This search asks at which strain along [111] under uniaxial stress the density of InP (zinc blende) reaches 4.54 g/cm³, within 0.01 g/cm³. PBE calculations in VASP answer it. A run is possible at -2.4, -1.2, 0, +1.2 and +2.4 %, and at no setting in between or beyond.

The search begins at 0 %, which gives 4.58 g/cm³.
The current value is too high, and stretching a crystal usually lowers its density. The search therefore continues with +2.4 %, where it finds 4.51 g/cm³.
A straight line through the two latest runs hits the target at roughly +1.4 %. At +1.2 %, the nearest available setting, the result is 4.55 g/cm³.
The result is close enough to the target, and no further run is needed.